## Identifying a crystal with a prescribed density of states near the Fermi level among crystals that contain selenium

The goal was to identify which of 10 crystals that contain selenium has a density of states near the Fermi level of 0.170 states/eV per atom to within 0.020 states/eV per atom. For this purpose, the density of states near the Fermi level was calculated with r2SCAN+D4 in VASP 6.6.1, one candidate after another. All calculations were performed on structures that had previously been relaxed with PBE+D3(BJ). The table below gives the known mean atomic mass for every candidate.

```
candidate  structure  mean atomic mass (u)
GaSbTeSe2         Pm                 95.41
BiSe          P2_1/c                143.98
GaSbTe2Se        R3m                105.13
Ga2TeSe2         R3m                 85.00
BiSe       rock salt                143.98
AuSbSeS          R3m                107.44
AlAgSeO         Pmm2                 57.46
BiSe        wurtzite                143.98
AuBiSeS          R3m                129.25
Al2TeSe2         R3m                 67.90
```

Earlier results for crystals that contain selenium show that those with a higher mean atomic mass mostly also have a higher density of states near the Fermi level, and this trend guided the choice among the candidates. For the first candidate, BiSe (wurtzite), we obtain a density of states near the Fermi level of 0.676 states/eV per atom. This is above the target, so we turned to a crystal with a lower mean atomic mass, namely Al2TeSe2 (67.90 u), which gives 0.184 states/eV per atom. This crystal is therefore the one sought, and the search ended after two runs.